## Finding the biaxial strain in the (0001) plane that gives In6PN5 (P3m1) a target volume per atom

I look for the biaxial strain in the (0001) plane at which the volume per atom of In6PN5 (P3m1) comes to 17.06 Å³, within 0.03 Å³, using PET-OMAD-S in UPET. I could only run the calculations at -1.6, -0.8, 0, +0.8 and +1.6 %.

The run at 0 % comes first and gives 16.90 Å³. The last result was too low. Since stretching a crystal usually gives it more volume, the target lies toward +0.8 %, and that run gave 17.07 Å³. It meets the target of 17.06 Å³ within the tolerance, so I made no further runs.